Looking for a band gap of 4.020 eV within 0.200 eV among 11 crystals of space group C2/m, calculating one candidate at a time with PBE+D4 in CP2K.

Each candidate's mean nearest-neighbour distance is known from previous calculations and listed below.

| candidate | mean nearest-neighbour distance (Å) |
|---|---|
| GaInO3 | 1.92 |
| Na2CO3 | 1.67 |
| AuSe | 2.50 |
| Sb2Te3 | 2.90 |
| As2Te2Se | 2.63 |
| AgBiCl4 | 2.73 |
| Li2CO3 | 1.55 |
| NaLi2Bi3S6 | 2.75 |
| NaAg4Cl5 | 2.77 |
| CuPH2O2 | 1.57 |
| AgPH2O2 | 1.61 |

For crystals of space group C2/m, past results show mean nearest-neighbour distance and band gap mostly moving in opposite directions: a larger mean nearest-neighbour distance, a smaller band gap. That steers the search. The first run is Li2CO3, giving 4.496 eV. Since the value exceeds the target, the next candidate is Na2CO3, whose mean nearest-neighbour distance is larger at 1.67 Å. Its result is 4.015 eV. This is the crystal we were looking for, found after two runs.